Which of 13 crystals that contain sodium has a band gap of 6.38 eV, within 0.30 eV? We calculate the band gap one candidate at a time with LDA in VASP. For each candidate, the table gives the volume per atom known from earlier calculations.

```
candidate,structure,volume per atom (Å³)
NaCl,rock salt,20.46
Na2Au,I4/mcm,23.14
K3Na,Fm-3m,55.03
NaHF2,R-3m,10.94
NaAl,CsCl type,21.76
Na3Hg,I4/mmm,25.19
NaH,rock salt,12.90
Na3HSe,Pm-3m,17.11
NaH,CsCl type,11.86
NaF,rock salt,11.39
Na3Lu,Cu3Au type,30.67
Na2S,antifluorite,21.72
NaAg,rock salt,23.96
```

Earlier results on crystals that contain sodium guide the search. In that group, crystals whose volume per atom is larger mostly have a smaller band gap.

NaHF2 comes first. Its band gap is 6.87 eV.

Since the value is too high, we choose NaH (CsCl type), with a larger volume per atom of 11.86 Å³, and obtain 0.55 eV.

Since the value is too low, we choose NaF, with a smaller volume per atom of 11.39 Å³, and obtain 6.44 eV.

This meets the target 6.38 eV, so this crystal is the one we look for. The search ends after three runs.